Here, 15 films that contain phosphorus are candidates for an electron affinity of 4.273 eV, with a tolerance of 0.060 eV. Their electron affinities are calculated singly with PBE, run in Quantum ESPRESSO, until one fits.

The table below lists the candidates together with their band gap, as obtained in earlier calculations.

| candidate | crystal structure | film | band gap (eV) |
|---|---|---|---|
| Al2GaInP4(010) | Cm | 6.0 Å | 0.594 |
| AlGa4P5(100) | Imm2 | 7.8 Å | 1.355 |
| AlIn4P5(100) | I-4 | 18.5 Å | 1.020 |
| Ga5As2P3(100) | I-4m2 | 5.9 Å | 0.362 |
| In5AsP4(100) | Imm2 | 4.2 Å | 1.753 |
| Ga3In2P5(010) | Cm | 4.0 Å | 1.884 |
| Al5As4P(11-20) | R3m | 4.0 Å | 1.990 |
| Ca4AsPI2(010) | C2/m | 4.4 Å | 1.558 |
| Al3AsP2(100) | Pmn2_1 | 5.9 Å | 0.377 |
| Al2GaAs2P(010) | Cm | 8.0 Å | 1.210 |
| AlP(110) | zinc blende | 9.7 Å | 1.043 |
| Al5As3P2(11-20) | R3m | 8.0 Å | 1.240 |
| Al4InAs2P3(11-20) | R3m | 6.0 Å | 0.504 |
| Al4GaAsP4(010) | Cm | 3.9 Å | 2.116 |
| Ga4As3P(11-20) | R3m | 10.1 Å | 0.884 |

For films that contain phosphorus, earlier work suggests a general tendency: where the band gap is larger, the electron affinity is mostly smaller. The search makes use of this.

The first candidate is AlP(110), whose electron affinity comes out as 4.677 eV. Too high, then. Moving to a larger band gap leads to AlGa4P5(100) (1.355 eV), for which the calculation returns 4.104 eV. Linear estimation gives a band gap of about 1.263 eV for the target. Among the candidates left, Al5As3P2(11-20) lies nearest at 1.240 eV, and its result is 4.254 eV. This crystal is therefore the one sought, and the search ends here.